Goal: a density of 3.919 g/cm³ (within 0.008 g/cm³) for RbYS2 (R-3m), reached by changing the biaxial strain in the (0001) plane. Calculations were done with PBEsol in GPAW. Only the settings -3, -2, -1 and 0 % were available for the runs.

We started at 0 %, which gave 3.753 g/cm³. Because stretching a crystal usually lowers its density and the last result was too low, the next setting followed directly: -1 %. Its run gave 3.806 g/cm³.

Drawing a straight line through the last two results put the target near -3.1 %. The closest setting we could use was -3 %. It gave 3.915 g/cm³. It lay within the tolerance, and the search stopped there.